A screen of crystals of the WC type by volume per atom

Using PBE in Quantum ESPRESSO 7.5, we calculate the volume per atom of 13 crystals of the WC type one by one until one reaches 24.19 Å³, within 0.30 Å³.

The following table gives the known mean atomic mass of every candidate.

| candidate | mean atomic mass (u) |
|---|---|
| WSi | 105.96 |
| MoP | 63.46 |
| TiAl | 37.42 |
| NbCu | 78.23 |
| ZnCd | 88.89 |
| ZrS | 61.64 |
| MoN | 54.98 |
| NbN | 53.46 |
| ZrTe | 109.41 |
| TiCo | 53.40 |
| NbAl | 59.94 |
| CoPd | 82.68 |
| NbAs | 83.91 |

Within crystals of the WC type, the volume per atom has mostly been larger where the mean atomic mass is higher, according to earlier results. This rule, limited to crystals of the WC type, steers the choice of candidates. First calculated is ZrS, and the result is 17.89 Å³. Since the result lies below the target, we turn to a crystal with a higher mean atomic mass. This is WSi, at 105.96 u, and it gives 15.05 Å³. The rule of thumb fails for WSi, whose result lies further from the target. Something besides the mean atomic mass plays a part, and the search continues. Since the result lies below the target, we turn to a crystal with a higher mean atomic mass. This is ZrTe, at 109.41 u, and it gives 24.34 Å³. That is within the tolerance of the target, and this crystal is the one we wanted.